There are 12 crystals that contain strontium to choose from. We want one with a mean nearest-neighbour distance of 3.1109 Å, give or take 0.0400 Å. We calculate one candidate at a time with PBEsol in VASP 6.6.1. The mean atomic mass of each candidate is already known. It is listed below.

| candidate | structure | mean atomic mass (u) |
|---|---|---|
| SrCuBiS3 | Cmcm | 76.1 |
| SrCaHgSn | I-4m2 | 111.7 |
| SrMg2Sb2 | P-3m1 | 76.0 |
| Sr2ZnAs2 | I4/mmm | 78.1 |
| Ba2SrNb2O8 | R-3m | 52.0 |
| BaSrSi2N4 | Cmc2_1 | 42.1 |
| Sr4H4BrCl3 | I4mm | 45.1 |
| Sr2CdSe2F2 | P-4m2 | 69.1 |
| BaSr3F8 | Pm-3m | 46.0 |
| Sr3SbAs | Pm-3m | 91.9 |
| Sr2GaPN4 | P4mm | 41.5 |
| Sr2ScBiO6 | R-3 | 52.5 |

Among crystals that contain strontium, a higher mean atomic mass mostly goes with a larger mean nearest-neighbour distance. This is known from earlier results. It guided my choice.

The first candidate is Sr2CdSe2F2. Its mean nearest-neighbour distance comes out as 2.5492 Å.

Since the result is too low, we look for a higher mean atomic mass. Sr3SbAs has 91.9 u. Its result is 3.1218 Å.

It meets the target within the tolerance. The search needed two runs to find this crystal.